Using PW91 in PySCF, we go through 8 films that contain selenium one by one, looking for an ionisation energy of 5.50 eV within 0.05 eV. All calculations start from structures relaxed with PBEsol. From earlier calculations, the band gap is already known for every candidate:

```
candidate        crystal structure                    film  band gap (eV)
GeSnTeSe(010)                  R3m                   6.3 Å           0.35
CdSe(110)                        –  9 Å, Se at the surface           1.48
SnSe2(110)                   I-42d                   8.2 Å           1.13
Hg2SeS(11-20)                 P3m1                   4.3 Å           1.67
Cd2SeS(110)                      –   9 Å, S at the surface           1.46
CdPbSe2(11-20)                R-3m                   8.3 Å           1.01
Sn3Te2Se(10-10)              P-3m1                  15.1 Å           0.15
Cd2TeSe(110)                     –  9 Å, Te at the surface           1.36
```

In earlier results for films that contain selenium, the ones whose band gap is larger mostly have an ionisation energy that is higher, so the band gap is a useful guide here.

We start with CdPbSe2(11-20), which gives an ionisation energy of 4.86 eV. That is too low, so a crystal with a larger band gap is next: Hg2SeS(11-20), whose band gap is 1.67 eV. It gives 5.47 eV. We have our answer: Hg2SeS(11-20), with 5.47 eV. That took two runs.